We want to find the biaxial strain in its plane at which As2Te3 (single layer) has a band gap of 0.68 eV, give or take 0.03 eV. To do so, we run calculations with GLLB-SC in GPAW. Before these calculations, each structure was relaxed with another method, r2SCAN. It helps to keep in mind that the calculations cover just 0, +1.2, +2.4 and +4.8 %, and nothing beyond these settings.

A first calculation at +1.2 % yields 0.85 eV. Since the result lies above the target and one run says nothing about the trend, a second run follows at 0 %. The result is 0.92 eV.

A straight line through the last two runs reaches the target at about +4.1 %. The nearest available setting is +4.8 %, which gives 0.62 eV. One of the runs at +1.2 % and +4.8 % is above the target and the other below it. A run at +2.4 %, in between, gives 0.77 eV. The search ends without a match. Between +2.4 % and +4.8 %, which sit next to each other among the available settings, the result passes through 0.68 eV, but neither run lands close enough. Of the two, +4.8 % comes nearest, at 0.62 eV. Interpolating in a straight line suggests the target would be reached at about +3.8 %.